**A search among crystals of three elements for a chosen volume per atom**

The task: among 15 crystals of three elements, find one with a volume per atom of 28.02 Å³, within 0.90 Å³. Each candidate is calculated in turn with r2SCAN in VASP.

Known beforehand is the mean atomic mass of each candidate:

| candidate | mean atomic mass (u) |
|---|---|
| GeSb2Te4 (C2/m) | 118.1 |
| Sr2BrN (R-3m) | 67.3 |
| HfPbO3 (R3m) | 86.7 |
| PbZrO3 (I4/m) | 69.3 |
| GeSn3Pb4 (P-43m) | 157.2 |
| In6AsP5 (C222) | 76.6 |
| Zr2Si3O10 (Imm2) | 28.4 |
| Na3InF6 (P2_1/c) | 29.8 |
| LaGa3Te4 (I422) | 107.3 |
| Y3InN4 (Pmmm) | 54.7 |
| Ca2GeO4 (I4/mmm) | 31.0 |
| Zr3HfGa2 (Fmm2) | 98.6 |
| Si3SnO8 (Pmmm) | 27.6 |
| ZrSi3O8 (Cmmm) | 25.3 |
| NaTlTe2 (I-4m2) | 120.6 |

A rule from earlier results applies to crystals of three elements. Those with a higher mean atomic mass mostly have a larger volume per atom. So the mean atomic mass guides the choice.

1. First up: GeSn3Pb4, with a volume per atom of 36.93 Å³.
2. The value is above the target. Next is GeSb2Te4, with a lower mean atomic mass of 118.1 u. It gives 29.86 Å³.
3. By a straight line through the last two points, the target needs a mean atomic mass near 107.9 u. LaGa3Te4 is closest, at 107.3 u, and gives 28.29 Å³.

This is within the tolerance. It is the crystal we were looking for.